# Searching among crystals of space group P2_12_12_1 that contain oxygen for a wanted band gap on the k-point mesh

My aim was to find a crystal among 10 crystals of space group P2_12_12_1 that contain oxygen with a band gap on the k-point mesh of 3.01 eV, allowing a deviation of 0.10 eV. Each candidate was calculated separately with PBE+U in VASP 6.6.1. A gap below 0.1 eV counts as zero. I started from earlier calculations of the formation energy, which I collected for all candidates in this table:

```
candidate  formation energy (eV/atom)
RbSrVO4                         -2.77
CsNiBO3                         -2.09
CaTlNiO4                        -1.60
CsFeBO3                         -2.23
NaCo2AuO3                       -1.07
KSrVO4                          -2.79
KCoBO3                          -2.17
CaInNiO4                        -1.84
Na2MnFeO3                       -1.66
SrMnSiO4                        -2.98
```

Earlier results for crystals of space group P2_12_12_1 that contain oxygen show that those with a higher formation energy mostly have a smaller band gap on the k-point mesh. I used this to guide my choice.

For RbSrVO4, the first candidate, I got a band gap on the k-point mesh of 3.87 eV. Since the result was above the target, I moved to a higher formation energy and tried CsFeBO3 (-2.23 eV/atom), which gave 3.40 eV. A straight line through the last two results puts the target at a formation energy of about -1.78 eV/atom. Of the candidates left, CaInNiO4 (-1.84 eV/atom) comes nearest, and it gave 1.47 eV. Using the last two results for a linear estimate, I expected the target at a formation energy of about -2.15 eV/atom. Among the remaining crystals, KCoBO3 with -2.17 eV/atom was the nearest, and its result was 3.02 eV. So this is the crystal I was searching for, and I stopped at this point.